I want the biaxial strain in the (001) plane that brings the effective hole mass of ZrHf3O8 (C2/m) to 2.5 mₑ, within 0.1 mₑ, and I find it through PBE calculations in Quantum ESPRESSO. The crystal structures used here had been relaxed beforehand with LDA. Calculations can be run at -3, -2, -1 and 0 %, but not at values in between or beyond these.

At 0 %, the first calculation yields 2.0 mₑ.

Because the first run, at the end of the range, gave a value that was too low, I could only move in one direction. I chose -2 % and obtained 2.5 mₑ.

That is within the tolerance, so the search stops here.